Which of 11 crystals that contain rhodium has a mean nearest-neighbour distance of 1.90 Å, within 0.03 Å? The mean nearest-neighbour distance is calculated with PBE in VASP, one candidate at a time. The mean atomic mass of each candidate is already known and listed below.

```
candidate	mean atomic mass (u)
Fe2Rh2N (P4/mmm)	66
Al10Ni3Rh2 (P4/mmm)	43
PtRh (R-3m)	149
ZnRh2O4 (spinel)	48
Pt2RhTe6 (C2/m)	140
CdRh2GePb2 (Fmm2)	134
Ni3Rh (Cu3Au type)	70
AgRh2Ru (P3m1)	104
LiRhF6 (R-3)	28
NbAlRhRu (P4mm)	81
RhRu2 (Immm)	102
```

For crystals that contain rhodium, earlier results indicate that the mean nearest-neighbour distance is mostly larger where the mean atomic mass is higher. The choice of candidates follows this trend.

We start with Pt2RhTe6: 2.69 Å.

The result exceeds the target. Moving to a lower mean atomic mass, we take LiRhF6 (28 u), which gives 1.91 Å.

This value matches the target of 1.90 Å within the tolerance, so the search ends with this crystal.